Task: find the biaxial strain in the (001) plane at which the volume per atom of TiWSn4 (Fdd2) reaches 21.2 Å³, within 0.1 Å³. Calculations use PBEsol in VASP. The calculations cover 0, +1.5, +3 and +4.5 %. No other settings are available.

First run, at +4.5 %: 22.0 Å³. It is known that stretching a crystal usually gives it more volume. The value is too high, so +1.5 % is the next setting. It gives 21.2 Å³. This is within the tolerance. The search ends after two runs.